We look for the biaxial strain in the (11-20) plane that gives LuYO3 (P3m1) a volume per atom of 12.96 Å³, within 0.03 Å³. Each run is a PBE calculation in VASP. Runs were possible at a fixed set of settings only. These were -2, -1, 0, +1 and +2 %.

The search begins at 0 %, with a result of 13.22 Å³. It is known that stretching a crystal usually gives it more volume. With the value too high, the search turns to -1 %. The result there is 13.09 Å³. A linear estimate from the last two results points to about -2.0 %. We run the closest setting, -2 %, and get 12.95 Å³. This is close enough to the target of 12.96 Å³. The search stops after three runs.